Target: a mean nearest-neighbour distance of 2.12 Å for HfTiPb2O6 (P4/mmm), within 0.01 Å. Calculations with PBEsol in Quantum ESPRESSO search over pressure. Runs can be made at 0, 5, 10, 15 and 20 GPa and at no other settings.

A first calculation at 0 GPa yields 2.14 Å.
The current value is too high. As pressure usually brings the atoms closer together, the search steps to 10 GPa and obtains 2.10 Å.
On a straight line through the last two points, the target lies at about 5.0 GPa. A run at the nearest setting, 5 GPa, gives 2.12 Å.
The result lies within tolerance, and the search is complete after three runs.